We look for the pressure that gives AsI3 (R-3) a minimum optical phonon frequency of 50 cm⁻¹, within 1 cm⁻¹, using r2SCAN+D3(BJ) calculations in GPAW 26.7.0. The available runs cover 0, 1, 2 and 4 GPa and nothing in between.

We start at 0 GPa and obtain 38 cm⁻¹. The search began at one boundary of the settings, where the value proved too low. Moving to the only side left, it tries 1 GPa and finds 43 cm⁻¹. A linear estimate from the last two results points to about 2.4 GPa. We run the nearest available setting, 2 GPa, and get 50 cm⁻¹. The value meets the target of 50 cm⁻¹ within the tolerance. The search is complete after three runs.